Which of 16 crystals that contain silicon has a mean nearest-neighbour distance of 1.6936 Å, within 0.0400 Å? To answer this, we calculate the mean nearest-neighbour distance of one candidate after another with PET-OMat-S in UPET.

The table below gives the mean atomic mass of every candidate, which is known beforehand.

| candidate | mean atomic mass (u) |
|---|---|
| Co2Ni2SiGe (P-6m2) | 56.0 |
| LaPrAl2Si2 (Imm2) | 65.0 |
| TiSiO4 (P-6m2) | 23.3 |
| Ni6Si2Ge (P-6) | 53.4 |
| Hf4Ti2SiGeO16 (P-4m2) | 48.6 |
| Ti3NbSi4Ge4 (C2) | 53.3 |
| SiCO4 (I4_1md) | 17.3 |
| CoPtSi2 (P4mm) | 77.5 |
| Si3Ge3Sn2C2 (Cm) | 56.4 |
| CaCoNiSi2 (I-4m2) | 42.8 |
| CuSiP2 (I-42d) | 38.4 |
| CaZrGa2Si2 (Imm2) | 54.5 |
| Cd2SiSnP4 (I-4) | 61.9 |
| Ni3PdPt2SiGe2 (Pm) | 94.0 |
| FeRuSi4 (R-3m) | 44.9 |
| CuSi2P3 (P3m1) | 35.4 |

The choice is guided by a tendency seen in earlier results for crystals that contain silicon: a higher mean atomic mass mostly goes with a larger mean nearest-neighbour distance.

Starting with Ni3PdPt2SiGe2, we obtain 2.3773 Å. The value lies above the target, which points to a crystal with a lower mean atomic mass. For Co2Ni2SiGe, with 56.0 u, the result is 2.3342 Å. This is too high, so a crystal with a lower mean atomic mass is taken next: TiSiO4, with a mean atomic mass of 23.3 u. It gives 1.6740 Å. This meets the requirement, and the search is complete after three runs.